# The band gap of Li3Sb (P6_3/mmc) as a function of share of Sb replaced by As

We searched for the share of Sb replaced by As that brought the band gap of Li3Sb (P6_3/mmc) to 0.433 eV, to within 0.007 eV, using AM05 calculations in VASP 6.6.1. Only a fixed set of settings was available for the simulations: 0, 33.3, 50, 83.3 and 100 %.

The search began at 100 %, which gave 0.580 eV.

An extreme setting opened the search and produced a value above the target. The next step therefore went the only way left, to 50 %, where the result was 0.480 eV.

A linear estimate from the last two runs put the target near 27 %, so the run was made at 33.3 %, the closest setting available. It gave 0.471 eV.

The change was in the right direction but too small, so 0 % was tried next and gave 0.435 eV.

That was close enough to 0.433 eV, and the search ended after four runs.